Here we search 13 films with (11-20) faces for an ionisation energy of 6.6 eV, to within 0.1 eV. Each candidate is calculated in turn with PBE, using GPAW 26.7.0.

Each candidate's band gap is available from earlier work, summarised here:

| candidate | crystal structure | film | band gap (eV) |
|---|---|---|---|
| AlAs(11-20) | wurtzite | 10.1 Å | 1.56 |
| Si3GeSn2C4(11-20) | P3m1 | 3.4 Å | 0.89 |
| In2CO(11-20) | P3m1 | 3.7 Å | 0.35 |
| GaAlP2(11-20) | R3m | 3.9 Å | 2.14 |
| AlBAs2(11-20) | – | 9 Å, As at the surface | 0.43 |
| Na3Li3Sb2(11-20) | P3m1 | 5.1 Å | 0.43 |
| NaGeN(11-20) | P6_3mc | 4.7 Å | 1.17 |
| Na3BrCl2(11-20) | P-6m2 | 6.0 Å | 4.00 |
| InBP2(11-20) | R3m | 3.7 Å | 1.17 |
| NaBiTe2(11-20) | R-3m | 4.5 Å | 1.55 |
| ZnCdSe2(11-20) | R3m | 8.4 Å | 1.55 |
| InAuTe2(11-20) | R3m | 4.6 Å | 1.51 |
| TiZnO3(11-20) | R3c | 5.1 Å | 2.70 |

Among films with (11-20) faces, a larger band gap has mostly gone with a higher ionisation energy in earlier results. That is used here to pick candidates.

1. We start with NaBiTe2(11-20). Its ionisation energy comes out at 4.8 eV.
2. The result is below the target. Moving to a larger band gap, we try TiZnO3(11-20) (2.70 eV), which gives 6.6 eV.

That matches 6.6 eV closely enough, so this crystal is the one.